Picking one of the crystals that contain sodium by its minimum optical phonon frequency

The question here is which of 9 crystals that contain sodium has a minimum optical phonon frequency of 43.4 cm⁻¹, within 2.0 cm⁻¹. The minimum optical phonon frequency is calculated with PET-OMat-S in UPET 0.3.1, one candidate at a time.

For reference, these are the bulk moduli of the candidates, known from earlier calculations:

<table>
<tr><th>candidate</th><th>structure</th><th>bulk modulus (GPa)</th></tr>
<tr><td>NaBiPI</td><td>R3m</td><td>29</td></tr>
<tr><td>NaAsSe2</td><td>R-3m</td><td>40</td></tr>
<tr><td>Ba2NaLiSb2</td><td>P-62m</td><td>28</td></tr>
<tr><td>Na2NiAs2</td><td>Cmcm</td><td>31</td></tr>
<tr><td>Ba2NaLiBi2</td><td>P-62m</td><td>23</td></tr>
<tr><td>Na2Al2SiSb</td><td>P4mm</td><td>29</td></tr>
<tr><td>Na2BiSbTe4</td><td>C2/m</td><td>27</td></tr>
<tr><td>Na3SbSe4</td><td>I-43m</td><td>17</td></tr>
<tr><td>NaYCo4O8</td><td>F-43m</td><td>159</td></tr>
</table>

The choice was guided by earlier results for crystals that contain sodium, where those with a higher bulk modulus mostly had a higher minimum optical phonon frequency. First came NaBiPI. Its minimum optical phonon frequency came out at 50.0 cm⁻¹. The result lies above the target. The next candidate was Ba2NaLiBi2, with a lower bulk modulus of 23 GPa, and it gave 42.9 cm⁻¹. That matches the target of 43.4 cm⁻¹ within the tolerance, so this is the crystal I was looking for. It took two runs to find it.